## A crystal with a set ionisation energy among films with (001) faces

Candidates: 12 films with (001) faces. Wanted: an ionisation energy of 6.6 eV, tolerance 0.2 eV. The ionisation energy is computed candidate by candidate with r2SCAN in VASP 6.6.1.

Table of band gaps, one per candidate, from earlier calculations:

```
candidate      crystal structure    film  band gap (eV)
Ta2O5(001)                  C2/c   8.1 Å          3.422
NaCl(001)              rock salt   5.6 Å          5.989
RuTe2(001)                  Pa-3   6.4 Å          0.575
Cs2Se(001)                  Pnma  16.0 Å          2.071
NaH(001)               rock salt  21.5 Å          3.833
RhPSe(001)                 P2_13  11.6 Å          0.267
YNbO4(001)                  P2/c   5.3 Å          4.588
MgO(001)               rock salt   8.4 Å          4.245
Li4HN(001)                I4_1/a  12.3 Å          1.214
TiGeO4(001)               P2_1/c   4.9 Å          2.835
Al2Ge2O7(001)               C2/c   4.6 Å          4.012
BaO2(001)                 I4/mmm  13.5 Å          2.838
```

The search relies on earlier results for films with (001) faces. In these, the ionisation energy is mostly higher where the band gap is larger.

Candidate 1 is Ta2O5(001). The calculated ionisation energy is 8.7 eV.

The result is above the target. Li4HN(001) has a smaller band gap (1.214 eV) and is tried next. It gives 2.4 eV.

A straight line through the last two results puts the target at a band gap of about 2.686 eV. TiGeO4(001) comes nearest among those left, at 2.835 eV. It gives 7.4 eV.

Too high. So the next pick has a smaller band gap. Cs2Se(001), with 2.071 eV, gives 2.9 eV.

Search ended without a match. From the results so far and the search rule, the wanted crystal should have a band gap between 2.071 eV and 2.835 eV. No untried candidate has a band gap in that range. Closest result: TiGeO4(001), at 7.4 eV.